**Crystals of space group Pm-3m that contain selenium: search for a prescribed Debye temperature**

Calculations with PBE in Quantum ESPRESSO are carried out on 11 crystals of space group Pm-3m that contain selenium, one at a time, to find one with a Debye temperature of 183.55 K, within 8.00 K. The table below gives the known mean atomic mass of every candidate.

```
candidate  mean atomic mass (u)
Pb4Se3S                  137.22
Sr4SeO3                   59.68
Sn4Se3S                   92.98
Li8SeO3                   15.21
Pb4TeSe3                 149.16
Rb8SeS3                   71.57
Rb8Se3S                   79.39
Sr4SeS3                   65.70
Sr4Se3S                   77.43
Pb4Te3Se                 161.32
Pb4SeS3                  125.49
```

For crystals of space group Pm-3m that contain selenium, previous results indicate that the Debye temperature is mostly lower where the mean atomic mass is higher. The next candidate is chosen on this basis.

The first calculation is carried out for Pb4SeS3 and yields a Debye temperature of 214.09 K. Being above the target, this result points to a crystal with a higher mean atomic mass. Pb4Se3S, whose mean atomic mass is 137.22 u, gives 201.12 K. On a linear estimate from the last two results, the target corresponds to a mean atomic mass of about 153.11 u. The candidate nearest to this is Pb4TeSe3, at 149.16 u, and the calculation gives 189.10 K. This is the crystal that was sought, and the search concludes here.